The search looks among 12 films that contain sulfur for one with an ionisation energy of 6.33 eV ± 0.10 eV. Candidates are calculated one by one with r2SCAN in GPAW 26.7.0. Earlier calculations give the mean nearest-neighbour distance of each candidate, listed below.

```
candidate,crystal structure,film,mean nearest-neighbour distance (Å)
ZnS(110),zinc blende,9.5 Å,2.282
K2S(111),antifluorite,17.0 Å,3.198
BaS(001),rock salt,9.6 Å,3.170
CdPbSeS(11-20),P3m1,4.1 Å,2.696
Na2S(111),antifluorite,11.3 Å,2.807
AlGaS3(010),Cc,12.8 Å,2.233
BeS(10-10),wurtzite,17.7 Å,2.077
SrS(110),rock salt,8.5 Å,2.896
InCuSeS(010),Cc,11.9 Å,2.355
Ga2GeS(110),I-42d,15.8 Å,2.410
Li2S(11-20),P6_3/mmc,5.8 Å,2.311
MgS(001),rock salt,15.5 Å,2.570
```

Earlier results for films that contain sulfur show that those with a larger mean nearest-neighbour distance mostly have a lower ionisation energy. This guides the choice of candidates.

The first candidate is BaS(001), with an ionisation energy of 4.37 eV. Below target, so the search moves to Ga2GeS(110), with a smaller mean nearest-neighbour distance (2.410 Å), and obtains 5.17 eV. To bring the value up, BeS(10-10) is chosen for its smaller mean nearest-neighbour distance of 2.077 Å. It yields 6.63 eV. Joining the last two results by a straight line gives a mean nearest-neighbour distance of roughly 2.145 Å. Among those left, AlGaS3(010) is nearest at 2.233 Å. It yields 6.71 eV. For AlGaS3(010), the rule of thumb fails: the result moved away from the target. The mean nearest-neighbour distance alone does not settle the matter, so the search goes on. To bring the value down, InCuSeS(010) is chosen for its larger mean nearest-neighbour distance of 2.355 Å. It yields 5.15 eV. From a straight line through the last two points, the target lies at a mean nearest-neighbour distance of about 2.263 Å, so ZnS(110), the nearest remaining candidate at 2.282 Å, is next and gives 6.28 eV. With this result the crystal in question is found, after six runs.